**Share of Cd replaced by Zn needed for CdTe (zinc blende) to reach a target Debye temperature**

At which share of Cd replaced by Zn does the Debye temperature of CdTe (zinc blende) come to 187 K, within 3 K? PBEsol calculations in VASP were used to find out. Runs were possible only at 0, 25, 50, 75 and 100 %.

The search started at 75 %, which gave 203 K. Too high. A further run at 100 % was made to establish the direction and returned 226 K. A linear estimate from the last two results put the target at about 58 %. The run was made at 50 %, the closest setting, and gave 187 K. This satisfied the target value, 187 K, within the tolerance. The search was stopped after three runs.